Using CP2K with PBE, the workflow calculates the Young's modulus of 13 crystals that contain gallium one by one until it finds a value of 70 GPa, within 4 GPa. The following table gives the mean nearest-neighbour distance of the candidates, taken from calculations made earlier.

| candidate | mean nearest-neighbour distance (Å) |
|---|---|
| AlGaInP3 (Imm2) | 2.427 |
| GaInAs2 (P-4m2) | 2.561 |
| GaAuAsCl (I2_12_12_1) | 2.435 |
| SrGa2Pd2 (I4/mmm) | 2.733 |
| GaN (rock salt) | 2.142 |
| AlGa3P4 (P-43m) | 2.384 |
| GaP (R-3m) | 2.314 |
| GaTlAsP (R3m) | 2.484 |
| GaInP2 (P3m1) | 2.455 |
| YGaN2 (P3m1) | 2.049 |
| AlGa2BP4 (P-42m) | 2.179 |
| ScGaAu2S4 (P-3m1) | 2.366 |
| GaIn2As2P (Imm2) | 2.556 |

Since, among crystals that contain gallium, the Young's modulus has mostly been lower where the mean nearest-neighbour distance is larger, the workflow takes this into account when choosing the next candidate. The search starts with GaInP2, and the calculation gives 93 GPa. This is too high, so the next candidate should have a larger mean nearest-neighbour distance. The choice is GaTlAsP, whose mean nearest-neighbour distance is 2.484 Å, and it gives 76 GPa. With the last result too high, GaIn2As2P is chosen next for its larger mean nearest-neighbour distance of 2.556 Å. Its calculation gives 73 GPa. The result matches the target of 70 GPa within the tolerance, so the search stops with this crystal.